Search over biaxial strain in the (11-20) plane for the volume per atom of ScGaN2 (P3m1)

Target: volume per atom of ScGaN2 (P3m1) at 13.11 Å³ ± 0.05 Å³. Variable: biaxial strain in the (11-20) plane. Method PBEsol, program VASP. Runs are available only at 0, +1.5, +3 and +4.5 %.

The first calculation, at 0 %, gives 12.79 Å³.
+3 % was chosen next because stretching a crystal usually gives it more volume and the value so far is too low. It gives 13.25 Å³.
A line through the last two results gives about +2.1 %. Nearest setting is +1.5 %, result 13.00 Å³.
Between +1.5 % and +3 %, which are neighbours among the available settings, the result passes 13.11 Å³, but neither run is within tolerance. Best available: +1.5 %, 13.00 Å³. Estimated crossing by linear interpolation: about +2.2 %.